We look for an ionisation energy of 2.637 eV, within 0.100 eV, among 14 films with (110) faces. Each candidate gets its own r2SCAN calculation in VASP.

Below are the candidates with their band gap, taken from earlier calculations.

```
candidate      crystal structure    film  band gap (eV)
Cs2PtF6(110)               Fm-3m   6.3 Å           3.25
Rb2Se(110)          antifluorite  11.5 Å           2.01
ScAlN2(110)               P4/mmm   6.4 Å           1.68
Ga2GeS(110)                I-42d  15.8 Å           1.22
Li2SiO3(110)              Cmc2_1  14.0 Å           4.97
Cd3TeSe2(110)             Cmc2_1   8.7 Å           1.92
Ca2AuN(110)                 Cmcm   3.4 Å           0.75
AlN(110)               rock salt  10.0 Å           1.53
SrCaPCl(110)              P4/mmm  15.2 Å           0.93
Zn2CdO3(110)              I4/mmm   4.5 Å           0.88
ZnF2(110)                 rutile  10.2 Å           3.71
TlI(110)               CsCl type   5.9 Å           2.41
GaP(110)             zinc blende   9.7 Å           1.26
BeSe(110)            zinc blende   7.3 Å           3.15
```

The choice is guided by earlier results. For films with (110) faces, a larger band gap mostly means a higher ionisation energy. For the first candidate, Ga2GeS(110), the ionisation energy is 5.137 eV. Above target. We move to a smaller band gap and calculate Ca2AuN(110), at 0.75 eV. This gives 2.649 eV. This crystal is the one we were looking for. The search ends after two runs.